This memo describes a search among 9 crystals that contain zirconium for a crystal whose phonon-limited resistivity at 300 K is 86 μΩ cm, within 2 μΩ cm. Each candidate is calculated in turn with PBEsol in the unnamed plane-wave code.

From earlier calculations, the Drude plasma energy is already known for each candidate. The values are as follows.

| candidate | Drude plasma energy (eV) |
|---|---|
| ZrTi3N2 (Amm2) | 3.7 |
| ZrTaCN (P3m1) | 4.1 |
| ZrTi2N3 (I4/mmm) | 6.6 |
| Zr2TiIn (P4/mmm) | 4.2 |
| Zr2VC3 (P-3m1) | 3.7 |
| ZrB (rock salt) | 6.8 |
| ZrHfCN (R3m) | 6.6 |
| ZrRu (CsCl type) | 5.0 |
| ZrMoC (I4_1md) | 2.8 |

The selection is guided by a trend seen in earlier results for crystals that contain zirconium: a higher Drude plasma energy mostly comes with a lower phonon-limited resistivity at 300 K.

Starting with ZrTi2N3, the calculated phonon-limited resistivity at 300 K is 26 μΩ cm.

Since the value is too low, the next choice is ZrTi3N2, with a lower Drude plasma energy of 3.7 eV. The result is 28 μΩ cm.

This is too low, so the next candidate has a lower Drude plasma energy: ZrMoC, whose Drude plasma energy is 2.8 eV. It gives 87 μΩ cm.

The result lies within the tolerance, which makes this the crystal the search set out to find.